# The biaxial strain in the (001) plane at which AlNi (CsCl type) reaches a set volume per atom

The task is to find the biaxial strain in the (001) plane at which the volume per atom of AlNi (CsCl type) reaches 12.101 Å³, within 0.006 Å³. Calculations with PBE in CP2K answer this. Calculations are available only at -1, -0.5, 0, +0.5 and +1 %.

The search starts at -0.5 %. The result is 12.080 Å³. A result that is too low calls for a change of setting. The change is chosen because stretching a crystal usually gives it more volume. 0 % is taken next. It yields 12.104 Å³. The target of 12.101 Å³ is reached within the tolerance. The search ends after two runs. The runs interpolate to about -0.062 % for a value of exactly 12.101 Å³.